Among 9 gallium-doped crystals, I'm looking for one whose change in volume per atom comes to -1.05 %, within 0.09 %. Method: r2SCAN+SOC in the unnamed code, one candidate per run. From earlier calculations, the distance to the site's neighbours of each candidate is already known:

```
candidate	crystal structure	defect	mean distance to neighbours (Å)
Zn3P2	P4_2/nmc	Ga-doped, cell of 40 atoms	2.4295
YB4	P4/mbm	Ga-doped, cell of 40 atoms	1.9673
CdSnP2	I-42d	Ga-doped, cell of 32 atoms	2.4010
ZnCu2GeSe4	I-42m	Ga-doped, cell of 32 atoms	2.4453
CuSn	NiAs type	Ga-doped, cell of 32 atoms	2.6215
Mo3Sn	Pm-3n	Ga-doped, cell of 32 atoms	2.7806
InRh	CsCl type	Ga-doped, cell of 32 atoms	2.6906
YSi2	I4_1/amd	Ga-doped, cell of 54 atoms	2.3885
CoSi2	fluorite	Ga-doped, cell of 24 atoms	2.3621
```

The choice leans on earlier results for gallium-doped crystals, where a larger distance to the site's neighbours has mostly meant a smaller change in volume per atom.

I started with Ga-doped CoSi2, which gives a change in volume per atom of 1.12 %.

Too high. Going to a larger distance to the site's neighbours, I picked Ga-doped InRh (2.6906 Å), which gives -1.03 %.

This result fits, so this crystal is the answer and the search ends.